Locating a required Grüneisen parameter among crystals of space group I4mm

Among 14 crystals of space group I4mm, one is sought whose Grüneisen parameter lies within 0.04 of 2.19. Each candidate is calculated in turn with PBEsol in VASP.

The shear modulus of each candidate is known from earlier calculations and is listed below.

```
candidate	shear modulus (GPa)
Sr4H4Br3Cl	22.8
LaIrSi3	71.3
TiTaNbC3	219.7
SnPb2Se2S	30.0
K4Mg4SbP3	18.7
K4Li4Se3S	16.9
WSiGe	166.8
TiAlCu	67.9
VSiGe	127.2
KNa3Mg4Sb4	14.7
ZrIrSi3	35.7
Sr4H4BrCl3	24.5
K4Mg4Sb3P	15.8
Hf2NbCN2	180.0
```

Among crystals of space group I4mm, earlier calculations indicate that a higher shear modulus usually goes with a larger Grüneisen parameter, and the search is guided accordingly. LaIrSi3 is calculated first, giving a Grüneisen parameter of 1.51. Below target. Next: Hf2NbCN2, higher shear modulus (180.0 GPa). Result: 2.18. That identifies the crystal in question, and the search stops here.